Which of the crystals that contain cobalt has the wanted density

Among 10 crystals that contain cobalt, we look for one with a density of 4.84 g/cm³, within 0.20 g/cm³. The density is calculated for one candidate at a time with PBEsol in VASP. We already know the mean atomic mass of all candidates. The table lists it.

| candidate | structure | mean atomic mass (u) |
|---|---|---|
| AlCoAg2 | R-3m | 75.41 |
| Ti2CoPtSi2 | P2_1/m | 67.65 |
| Co2NiS4 | spinel | 43.54 |
| CoPd | P-6m2 | 82.68 |
| CoNi3Si8 | Pmmm | 38.31 |
| CoRuSi4 | I4_1/amd | 45.39 |
| MgCo3O4 | P3m1 | 33.14 |
| MnFeCoPd | Pmmm | 69.03 |
| Ga2FeCo | P4/mmm | 63.56 |
| VCo2Ge | Heusler | 60.36 |

For crystals that contain cobalt, earlier results suggest a useful rule: where the mean atomic mass is higher, the density is mostly higher too. This helps decide which candidate to try.

For CoPd, tried first, the density is 10.83 g/cm³. The last result lies above the target, which calls for a lower mean atomic mass. The candidate CoNi3Si8, at 38.31 u, yields 4.97 g/cm³. The value now falls within the accepted range around the target, so this is the crystal the search was after.